The task is to find which of 11 crystals of space group P31m has a maximum zone-centre phonon frequency without LO shift of 535.3 cm⁻¹, within 10.0 cm⁻¹. The maximum zone-centre phonon frequency without LO shift is calculated with MACE-MPA-0 in MACE 0.3.16, one candidate at a time. For each candidate, the mean nearest-neighbour distance is already known from previous calculations, and the table below gathers them.

\begin{tabular}{lr}
\hline
candidate & mean nearest-neighbour distance (Å) \\
\hline
MgZn2Cd3O6 & 2.05 \\
YSc3Ga3In2P9 & 2.61 \\
Al2Ga3InP3N3 & 2.08 \\
Zn5CuO6 & 2.00 \\
Nb5SiC6 & 2.04 \\
In6P5N & 2.42 \\
Zr2HfSi3C6 & 1.96 \\
YSc3Ga3In2Sb9 & 2.91 \\
YSc3Ga3In2As9 & 2.72 \\
GePb6C5 & 2.34 \\
In6Sb5N & 2.58 \\
\hline
\end{tabular}

The choice is guided by what earlier results show for crystals of space group P31m: a larger mean nearest-neighbour distance usually comes with a lower maximum zone-centre phonon frequency without LO shift.

First we calculate Al2Ga3InP3N3, which gives 465.0 cm⁻¹. The value falls short, so we pick Zr2HfSi3C6, whose mean nearest-neighbour distance is smaller at 1.96 Å. It yields 679.3 cm⁻¹. Joining the last two results by a straight line, we expect the target at a mean nearest-neighbour distance of about 2.04 Å. Among those left, Nb5SiC6 (2.04 Å) is nearest and gives 537.7 cm⁻¹. Its result lies within the tolerance of the target, so this is the crystal sought, found after three runs.